I search 12 crystals that contain niobium for a bulk modulus of 37.8 GPa, allowing 6.0 GPa. One candidate at a time, I compute the bulk modulus with PET-OMat-S in UPET.

The table below shows the volume per atom for every candidate, taken from earlier calculations.

```
candidate      structure  volume per atom (Å³)
TiNbC2            P4/mmm                10.857
HfNb2C3             Immm                11.757
TaNb3N4             C2/c                10.885
TiNb2N3            P-3m1                10.557
TiNbAl6             C2/m                15.947
Ta2Nb2Sb3As4P         Cm                19.864
Ta3Nb4W             Pmmm                17.973
Nb4CrN5             C2/m                10.634
NbCu3Se3S            R3m                22.545
Nb2CuRu           P4/mmm                15.693
Nb3Si              Pm-3n                16.848
Nb2VCN2           I4/mmm                10.646
```

I choose using a trend from earlier results for crystals that contain niobium: where the volume per atom is larger, the bulk modulus is mostly lower.

I start with TiNbC2, whose bulk modulus comes out as 268.1 GPa. The value is too high, so the next candidate is NbCu3Se3S, with a larger volume per atom of 22.545 Å³. It yields 35.9 GPa. This crystal is the answer, and I need no further candidates.